## A wanted volume per atom for CrMoCN (P-6m2): finding the right pressure

At which pressure does the volume per atom of CrMoCN (P-6m2) come to 9.156 Å³, within 0.010 Å³? This is found out here by a series of calculations with PET-MAD-S 1.6, carried out in UPET. The choice of settings is limited, since a run can be set up only at 0, 2, 4 and 8 GPa.

The search is started at 0 GPa, where 9.276 Å³ is obtained.

A value that is too high has been obtained. As pressure lowers the volume per atom, the next run is made at 4 GPa. This run yields 9.152 Å³.

This is within the tolerance, so the search is complete.

For exactly 9.156 Å³, a setting of about 3.87 GPa would be needed, if the runs are interpolated.